Share of F replaced by O needed for a given gap between filled and empty levels in K2PtF6 (P-3m1)

K2PtF6 (P-3m1): the share of F replaced by O that gives a gap between filled and empty levels of 1.458 eV within 0.400 eV is sought. Each run uses rVV10 in VASP. Geometry came from a prior PBEsol relaxation. Runs are possible only at 0, 5.56, 8.33 and 16.67 %.

The starting run, at 5.56 %, yields 0.430 eV. Result too low, direction unknown. At 0 %: 2.666 eV. The target of 1.458 eV is bracketed by the neighbouring settings 0 % and 5.56 %, yet both results miss the tolerance. The nearer one is 5.56 %, giving 0.430 eV. A straight line between them reaches 1.458 eV at about 3.0 %. No available setting meets the target.